## A target band gap among crystals that contain hafnium

Which of 10 crystals that contain hafnium has a band gap of 4.240 eV, within 0.200 eV? The band gap is calculated with LDA in GPAW, one candidate at a time. All geometries come from an earlier relaxation with r2SCAN.

Each candidate's mean atomic mass, known beforehand, is given below.

| candidate | structure | mean atomic mass (u) |
|---|---|---|
| Li2HfTeO6 | R3 | 42 |
| LiHf5 | P-62m | 150 |
| Sr3ZrHf2O9 | P4/mmm | 57 |
| Sr3Zr2HfO9 | P4/mmm | 51 |
| HfCo6Si3Ge3 | P-6m2 | 64 |
| HfSi2GeO8 | P3m1 | 36 |
| NaLaHfSnO6 | I-4 | 56 |
| Zr3HfO8 | Amm2 | 48 |
| HfCu2Si2 | I4/mmm | 72 |
| HfGeO4 | P312 | 53 |

Earlier results for crystals that contain hafnium show that those with a higher mean atomic mass mostly have a smaller band gap. This guides the choice of candidate.

The search starts with Zr3HfO8, which gives 4.034 eV. The result falls short of the target, so a crystal with a lower mean atomic mass follows. Li2HfTeO6, with 42 u, gives 3.216 eV. The result for Li2HfTeO6 moved away from the target, against the rule of thumb. So the mean atomic mass is not all that counts. The search continues. Since the value is too low, HfSi2GeO8 is tried next for its lower mean atomic mass of 36 u. It gives 4.133 eV. That matches 4.240 eV within the tolerance. The search stops after three runs.